This search looked for the share of Ca replaced by Pb at which Ca (fcc) had a Debye temperature of 195 K, within 9 K. All runs used PET-OMAD-S in UPET. Only the settings 0, 50, 75 and 100 % were accessible to the calculations.

We started at 50 %, which gave 173 K. Because the value was too low and one run could not tell the direction, the next run was placed at 0 %. It gave 218 K. Both 0 % and 50 % were run, and their results bracketed 195 K without either falling inside the tolerance. The nearer one was 50 %, which gave 173 K. Joining the two results by a straight line suggested that the target would be met at about 26 %.